Here is the search for a volume per atom of 11.29 Å³, within 0.60 Å³, among 12 crystals of four elements. The volume per atom was calculated for one candidate at a time, with HSE06 in VASP.

The mean atomic mass of every candidate is already known and is listed below.

<table>
<tr><th>candidate</th><th>mean atomic mass (u)</th></tr>
<tr><td>In4CdP4S (R3m)</td><td>73</td></tr>
<tr><td>Li2HgSiSe4 (I-42m)</td><td>70</td></tr>
<tr><td>BeAg2SiS4 (I-4)</td><td>48</td></tr>
<tr><td>Sr2NbAlO6 (Fm-3m)</td><td>39</td></tr>
<tr><td>LiYRhSb (F-43m)</td><td>80</td></tr>
<tr><td>ScAlIn2N4 (Cmmm)</td><td>45</td></tr>
<tr><td>Cu2SiSeS2 (Imm2)</td><td>50</td></tr>
<tr><td>Ga2CdSiAs4 (I-42m)</td><td>72</td></tr>
<tr><td>Ba2LuRuO6 (Fm-3m)</td><td>65</td></tr>
<tr><td>Ba2TaAlO6 (Fm-3m)</td><td>58</td></tr>
<tr><td>LaY2Sc3O9 (Cm)</td><td>40</td></tr>
<tr><td>KLiHgTe2 (I-4m2)</td><td>100</td></tr>
</table>

For crystals of four elements, previous results suggest that where the mean atomic mass is higher, the volume per atom is mostly larger too. I let that guide the search.

The search began with Ba2TaAlO6, giving 12.59 Å³. With the result too high, I turned to BeAg2SiS4, which has a lower mean atomic mass (48 u), and obtained 19.15 Å³. BeAg2SiS4 went the wrong way, contrary to the rule of thumb, which shows that the mean atomic mass is not the whole story. With the result too high, I turned to Sr2NbAlO6, which has a lower mean atomic mass (39 u), and obtained 11.74 Å³. This crystal fits the target, so no further candidates needed checking.